The aim was to find the strain along [110] under uniaxial stress at which NaF (rock salt) has a band gap of 6.059 eV, to within 0.005 eV, using PBE calculations in FLEUR. Calculations are available only at -2, -1, 0, +1 and +2 %, so the answer is limited to these settings.

The search began at -2 %, where the value is 6.113 eV. With the first run at an extreme setting giving too high a value, there was only one way to go, and -1 % was run next, giving 6.108 eV. The change was in the right direction but too small, and the next run, at +1 %, goes further. It gives 6.056 eV. This is within the tolerance, which ends the search after three runs.